# Finding the share of Si replaced by Ge that gives Si (diamond) the wanted shear modulus

To find out at which share of Si replaced by Ge the shear modulus of Si (diamond) equals 39.4 GPa within 0.6 GPa, a series of PET-OMAD-S runs was made in UPET. The available runs cover 0, 25, 50, 87.5 and 100 %, and nothing in between or beyond.

The search begins at 50 %, with a result of 46.5 GPa. The target is lower than that, but one point isn't enough to know which way to go. A run at 87.5 % gives 40.8 GPa. A straight line through the last two runs reaches the target at about 97 %. The nearest available setting is 100 %, which gives 39.4 GPa. This lands within the tolerance around the target of 39.4 GPa, so no further runs are needed.